Aim of this experiment: find the biaxial strain in the (0001) plane that brings the mean nearest-neighbour distance of MoTe2 (P6_3/mmc) to 2.719 Å (tolerance 0.001 Å). Method: LDA, as implemented in CP2K 2026.2. The runs can only be carried out at the following settings: -1.5, -0.75, 0, +0.75 and +1.5 %.

Run 1 is made at 0 %. Result: 2.708 Å. Known from physics: stretching a crystal usually moves its atoms apart. With the current value too low, the search moves to +0.75 % and obtains 2.713 Å. The last two runs, joined by a straight line, point to roughly +1.65 %. At +1.5 %, the nearest setting available, the result is 2.719 Å. The target is reached within the tolerance after three runs, and the search is complete.